The biaxial strain in the (11-20) plane at which the band gap of BaSb2O6 (P-31m) reaches 5.63 eV, within 0.01 eV, was sought by calculations at the GLLB-SC level with GPAW. Structural relaxation had been performed with PBEsol before the calculations reported here. The accessible settings are restricted to -3.6, -2.4, -1.2 and 0 %, and no runs are possible at any other value.

Initially, -3.6 % was used, and 5.58 eV was obtained. A value below the target was obtained in the first run, which used a setting at one end of the range. The search is therefore continued on the one remaining side, with -2.4 %. The result is 5.64 eV. The target of 5.63 eV is thus met within the tolerance, and the search is ended after two runs.